Our search covers 10 crystals that contain phosphorus. The target is a shear modulus of 37.58 GPa with a tolerance of 2.00 GPa. Each step is one calculation with PBE+D4 in CP2K.

We start from values found in earlier calculations. The following table gives the volume per atom for each candidate.

<table>
<tr><th>candidate</th><th>volume per atom (Å³)</th></tr>
<tr><td>BP (wurtzite)</td><td>11.4</td></tr>
<tr><td>Al3AsP2 (Imm2)</td><td>21.1</td></tr>
<tr><td>In3SbP2 (P3m1)</td><td>28.8</td></tr>
<tr><td>Al2AsP (R3m)</td><td>21.5</td></tr>
<tr><td>In2PN (Pmc2_1)</td><td>20.4</td></tr>
<tr><td>Al2SbP (P-4m2)</td><td>24.4</td></tr>
<tr><td>InP (wurtzite)</td><td>25.8</td></tr>
<tr><td>In3AsP2 (I-4m2)</td><td>26.7</td></tr>
<tr><td>Al2PN (Pmc2_1)</td><td>14.6</td></tr>
<tr><td>In4SbAsP2 (P-4m2)</td><td>28.8</td></tr>
</table>

We can make use of earlier results for crystals that contain phosphorus. In those, the volume per atom and the shear modulus mostly move in opposite directions, so a larger volume per atom points to a lower shear modulus. First in line is BP. The calculated shear modulus is 171.90 GPa. The value is above the target. We therefore choose In3SbP2, which has a larger volume per atom of 28.8 Å³, and obtain 24.34 GPa. From the last two points, a straight line gives a volume per atom of about 27.2 Å³ for the target. We pick In3AsP2, whose volume per atom of 26.7 Å³ is nearest, and obtain 29.09 GPa. The last two results define a straight line. It reaches the target at a volume per atom of roughly 22.9 Å³, so we take Al2AsP, with 21.5 Å³. The result is 44.97 GPa. Following the straight line through the last two results leads to a volume per atom near 23.9 Å³. The best match left is Al2SbP, at 24.4 Å³. Its value is 37.68 GPa. This crystal meets the target of 37.58 GPa. The search took five runs.